The density of CdGeAs2 (chalcopyrite) as a function of pressure, with a search for a target value

The question is which pressure brings the density of CdGeAs2 (chalcopyrite) to 6.9 g/cm³ within 0.1 g/cm³. I calculate this with r2SCAN in the unnamed plane-wave code. The available settings are 0, 0.9, 4.5, 9, 15 and 22.5 GPa, and I have no runs between them.

The first run, at 0 GPa, gives 5.5 g/cm³. The last result was too low. Since pressure raises the density, the target lies toward 0.9 GPa, and that run gave 5.6 g/cm³. A straight line through the last two runs reaches the target at about 12.60 GPa. The nearest available setting is 15 GPa, which gives 6.5 g/cm³. From a straight line through the last two points, the target should lie at about 21.27 GPa. The closest setting I can use is 22.5 GPa, and it gives 6.9 g/cm³. This result is within the tolerance, which ends the search after four runs.